Using PW91 in SIESTA, I calculate the maximum atomic spin moment of 9 crystals that contain manganese one at a time until one reaches 4.015 μB within 0.030 μB. The crystal structures used here had been relaxed beforehand with PBE. Earlier calculations provide the density of states near the Fermi level for all candidates, as follows.

```
candidate,structure,DOS within 0.2 eV of the Fermi level (states/eV per atom)
MnNi2Sb,Heusler,0.6
Mn6CoIrN2,Fm-3m,1.2
MnFePt2,Pmmm,0.7
ScMn5Sn2C2,I4/mmm,0.8
MnAlAu2,Heusler,0.4
MnFeNi2,Pmmm,0.8
Mn2NiAg,P4/mmm,0.6
MnNiGeSn,F-43m,0.8
MnFeNiPd,Pmmm,1.0
```

The choice follows what earlier results show for crystals that contain manganese, namely that the maximum atomic spin moment tends to fall as the density of states near the Fermi level rises.

1. My first run is for MnFeNiPd, and the result is 3.546 μB.
2. Since this falls short, the next candidate should have a lower density of states near the Fermi level. I choose ScMn5Sn2C2, at 0.8 states/eV per atom, and get 3.234 μB.
3. The result for ScMn5Sn2C2 moved away from the target, against the rule of thumb, so the density of states near the Fermi level is not all that counts. I continue the search. To bring the value up, the next crystal needed a lower density of states near the Fermi level. I took MnNi2Sb, with 0.6 states/eV per atom, and the result was 3.638 μB.
4. Drawing a straight line through the last two points, I expect the target near a density of states near the Fermi level of 0.4 states/eV per atom. I take MnAlAu2, at 0.4 states/eV per atom the nearest one left, and get 4.023 μB.

The result lies within the tolerance, so this crystal is the one sought.